The aim is to find the biaxial strain in the (001) plane at which AlGaIn2Sb4 (Pmm2) has a mean nearest-neighbour distance of 2.704 Å to within 0.002 Å, using PBEsol in VASP. The settings open to us are limited to -1, 0, +1 and +2 %.

Starting at 0 %, we obtain 2.707 Å. So far the result is too high, and stretching a crystal usually moves its atoms apart. That points to −1 %, which gives 2.698 Å. No available setting hits 2.704 Å closely enough. It sits between the values for the neighbouring settings −1 % and 0 %, with 0 % the closer at 2.707 Å. A linear estimate between the two reaches the target at about −0.3 %.